## Selection of a crystal with a given density from a set of crystals that contain nitrogen

A density of 9.122 g/cm³, within 0.200 g/cm³, is sought among 10 crystals that contain nitrogen. For this purpose, the candidates are calculated individually with UPET at the PET-OMat-S level.

Known values of the mean atomic mass are collected for every candidate in the table below.

| candidate | mean atomic mass (u) |
|---|---|
| GaIn3N4 (Cm) | 59 |
| YScN2 (P4/mmm) | 40 |
| HfTaN2 (P-3m1) | 97 |
| TaNb5N6 (Amm2) | 61 |
| Ti2MoN3 (Immm) | 39 |
| V8Al2C3N3 (P3m1) | 34 |
| AlGa3AsPN2 (Cm) | 46 |
| Na6AsN (P-6m2) | 28 |
| Al2GaBN4 (Pm) | 24 |
| Sc2AlGaN4 (Cm) | 30 |

Earlier results for crystals that contain nitrogen show that those with a higher mean atomic mass mostly have a higher density. This was used to guide the choice of candidates. The search is started with V8Al2C3N3, which gives 5.375 g/cm³. Since the value is too low, the search moves to a higher mean atomic mass. For GaIn3N4, with 59 u, 6.528 g/cm³ is obtained. This result is too low, so a crystal with a higher mean atomic mass is taken next: TaNb5N6, with a mean atomic mass of 61 u. It gives 9.108 g/cm³. This crystal is thus the one sought, and no further candidates were calculated. In total, three runs were made.